Which of 15 crystals that contain potassium has a band gap of 4.23 eV, within 0.20 eV? Candidates are calculated one after another with mBJ, run in VASP. Structures were relaxed beforehand with PBE, not with the method used here. Known in advance for all candidates is the mean atomic mass, given in the following table.

```
candidate  structure  mean atomic mass (u)
KLiTiN2        P-4m2                    24
KNaZn2F6       Fm-3m                    31
KFeTe2          C2/c                    88
KAuO2           Cmcm                    67
K2MgPbO4       F-43m                    47
K2LiSb          Cmcm                    52
K2CuSb          Cmcm                    66
KSbO3            R-3                    42
K2CdSe2O6       R-3m                    40
K2NaScF6      P4/mmm                    26
KNbS3            R3m                    46
KYO2            R-3m                    40
K3SbS4        Cmc2_1                    46
KLi6BiO6        R-3m                    28
KNbO3            R3m                    36
```

Earlier results for crystals that contain potassium show that those with a higher mean atomic mass mostly have a smaller band gap. This was used to guide the choice.

1. The first candidate is KYO2, with a band gap of 5.67 eV.
2. The result is too high, so a crystal with a higher mean atomic mass is taken next: K2LiSb, with 52 u. It gives 1.80 eV.
3. The result is too low, so a crystal with a lower mean atomic mass is taken next: KSbO3, with 42 u. It gives 4.36 eV.

This crystal matches the target, so the search is stopped. Total: three runs.